### Solving for biaxial strain in the (001) plane: the volume per atom of HfTiO4 (P2_1)

At which biaxial strain in the (001) plane does the volume per atom of HfTiO4 (P2_1) reach 10.140 Å³, within 0.010 Å³? PBEsol calculations in VASP 6.6.1 answer this. Runs are possible at -2.25, -1.5, -0.75 and 0 %, and at no other setting.

We start at 0 % and obtain 10.408 Å³. We know that stretching a crystal usually gives it more volume. With the current value too high, this points to −1.5 %, which yields 10.222 Å³. The linear estimate from the last two runs points to about −2.16 %. We run at −2.25 %, the closest available setting, and obtain 10.139 Å³. That is close enough to the target 10.140 Å³, and the search ends. It takes three runs in total.